Screening crystals of three elements by band gap

This search goes through 14 crystals of three elements to find one whose band gap is 3.709 eV, within 0.200 eV. Candidates are run one at a time with revPBE in GPAW 26.7.0. We did not relax the structures with the same method: that step was done with PBE. Each candidate's mean atomic mass is known in advance. The values are:

| candidate | mean atomic mass (u) |
|---|---|
| TiSi2O6 (C2) | 22.2 |
| MgZrO3 (C2/m) | 32.7 |
| ScIn3O6 (R3) | 48.5 |
| Li7BiO6 (R3) | 25.3 |
| SnSiO4 (C2) | 35.1 |
| ZrGeO4 (Cmmm) | 38.0 |
| Sc2InN3 (C2/m) | 41.1 |
| Sr2VO4 (I4/mmm) | 41.5 |
| NaAlO2 (R-3m) | 20.5 |
| GePbC2 (R3m) | 76.0 |
| Hg2SeS (R-3m) | 128.1 |
| MgTi2O5 (Cmc2_1) | 25.0 |
| PtTeS (F-43m) | 118.2 |
| SiCO4 (C2) | 17.3 |

The search is guided by a trend seen in earlier results for crystals of three elements. Those with a higher mean atomic mass mostly have a smaller band gap.

Our first calculation, for Sr2VO4, gives a band gap of 0.000 eV. That is too low, so the next candidate has a lower mean atomic mass: NaAlO2, with 20.5 u. It gives 1.909 eV. Too low, so we choose a lower mean atomic mass. The next candidate is SiCO4 (17.3 u), which gives 6.321 eV. The search ends here without a match. Judging from the results so far and the rule that guided the search, the crystal we want should have a mean atomic mass between 17.3 u and 20.5 u, but none of the untried candidates falls in that range. The closest result was that of NaAlO2, at 1.909 eV.